Target: an electron affinity of 3.696 eV for LiGaSe2 (R3m), within 0.040 eV, reached by adjusting the thickness of a film with (11-20) faces. Method: PBE, in VASP. The possible settings for a run are limited to 4.1, 6.1, 8.1 and 10.1 Å, so the answer has to be found among these values.

Starting at 10.1 Å, the result is 4.584 eV. The value obtained at the extreme setting used first is too high. This leaves only the settings on one side to be examined, beginning with 6.1 Å, for which the calculation gives 4.378 eV.

Since the last step fell short, the search continues in the same direction to 4.1 Å, which gives 3.687 eV. That is within the tolerance, and no further run is needed.